## Which of the crystals that contain antimony has the wanted formation energy

This part records a search among 10 crystals that contain antimony for a formation energy of -0.558 eV/atom, within 0.020 eV/atom. Each candidate was calculated on its own with r2SCAN+D4 in VASP 6.6.1.

Each candidate's volume per atom is known from earlier calculations and is given in the following table.

```json
[
  {"candidate": "Al2SbAs", "structure": "P3m1", "volume per atom (Å³)": 25.841},
  {"candidate": "Mg2SbTe2", "structure": "P6_3/mmc", "volume per atom (Å³)": 28.266},
  {"candidate": "GaSb3Te2Se2S2", "structure": "Cm", "volume per atom (Å³)": 27.560},
  {"candidate": "BiSbTe3", "structure": "R3m", "volume per atom (Å³)": 34.146},
  {"candidate": "Mg2SbS2", "structure": "P6_3/mmc", "volume per atom (Å³)": 24.437},
  {"candidate": "Sb2TeSeS", "structure": "R3m", "volume per atom (Å³)": 27.939},
  {"candidate": "GaInSb2", "structure": "P3m1", "volume per atom (Å³)": 31.663},
  {"candidate": "Sb2O3", "structure": "Fd-3m", "volume per atom (Å³)": 17.033},
  {"candidate": "Mg2SbSe2", "structure": "P6_3/mmc", "volume per atom (Å³)": 25.233},
  {"candidate": "InB3Sb4", "structure": "P-43m", "volume per atom (Å³)": 21.932}
]
```

In my earlier results for crystals that contain antimony, those with a larger volume per atom mostly also have a higher formation energy. I used this to guide the choice, but only within crystals that contain antimony. I calculated Sb2TeSeS first. The result was -0.229 eV/atom. Too high. I picked Mg2SbS2 next, with a smaller volume per atom of 24.437 Å³, and obtained -0.683 eV/atom. The last two results place the target at a volume per atom of about 25.401 Å³ on a straight line. Nearest among the remaining crystals is Mg2SbSe2 (25.233 Å³), which gave -0.545 eV/atom. The value is close enough to -0.558 eV/atom, so this crystal is the one I wanted, found after three runs.